**Locating a given gap between filled and empty levels among point defects in crystals that contain carbon**

Out of 10 point defects in crystals that contain carbon, the search looks for one with a gap between filled and empty levels of 2.326 eV ± 0.100 eV. Each candidate is calculated in turn with HSE06 in VASP.

Earlier calculations give the following values of change in volume per atom for the candidates.

```
candidate  crystal structure                      defect  change in volume (%)
Al6C3N2                 R-3m   P-doped, cell of 44 atoms                   2.6
C                    diamond  Co-doped, cell of 54 atoms                   2.6
Mg2C3                   Pnnm                     16.7% O                   1.3
Al4CO4                Cmc2_1                     12.5% S                   5.3
SiC2N4                 Pn-3m  Ga-doped, cell of 56 atoms                   0.7
SiC                     P3m1  Ge-doped, cell of 70 atoms                   2.3
CuCSN                    R3m   I-doped, cell of 32 atoms                   4.3
Mg2C            antifluorite  Ag-doped, cell of 24 atoms                   1.1
Si2PbC3                 P3m1                     5.56% B                   0.7
AgCSN                   Pnnm                      25% Se                   3.0
```

The choice of candidate is guided by earlier results for point defects in crystals that contain carbon: where the change in volume per atom is larger, the gap between filled and empty levels is mostly larger as well.

1. For Ga-doped SiC2N4, the first crystal calculated, the gap between filled and empty levels is 1.167 eV.
2. Too low, so the search moves to a larger change in volume per atom. Ge-doped SiC, with 2.3 %, gives 2.262 eV.

This value lies within the tolerance, which identifies the crystal sought. The search stops after two runs.